Picking one of the crystals of two elements by its minimum direct gap

The question here is which of 16 crystals of two elements has a minimum direct gap of 8.828 eV, within 0.400 eV. The minimum direct gap is calculated with HSE06 in the unnamed plane-wave code, one candidate at a time. The relaxation of the structures was done separately, with r2SCAN+rVV10, before these calculations. Below, each candidate is listed with its mean atomic mass, which was known beforehand.

| candidate | mean atomic mass (u) |
|---|---|
| CO2 (rutile) | 14.7 |
| BN (wurtzite) | 12.4 |
| ZnS (rock salt) | 48.7 |
| WSe2 (R3m) | 113.9 |
| MoSe2 (P-6m2) | 84.6 |
| SnSe (Pnma) | 98.8 |
| NiO2 (CdI2 type) | 30.2 |
| Sc2Se3 (Pnma) | 65.4 |
| Ga2Se3 (Pnma) | 75.3 |
| PbS (rock salt) | 119.6 |
| MoSe2 (P6_3/mmc) | 84.6 |
| BN (P6_3/mmc) | 12.4 |
| BN (zinc blende) | 12.4 |
| SnS (Cmcm) | 75.4 |
| CdS (Cmcm) | 72.2 |
| WTe2 (R3m) | 146.3 |

What helps here is that, for crystals of two elements, earlier results show a higher mean atomic mass mostly going with a smaller minimum direct gap. I picked candidates on that basis.

I started with ZnS, which gave 3.501 eV. The result lies below the target. The next candidate was BN (wurtzite), with a lower mean atomic mass of 12.4 u, and it gave 9.963 eV. Drawing a straight line through the last two results, the target should lie near a mean atomic mass of 18.8 u. The closest remaining candidate is CO2 (14.7 u), which gave 8.953 eV. That matches the target of 8.828 eV within the tolerance, so this is the crystal I was looking for. It took three runs to find it.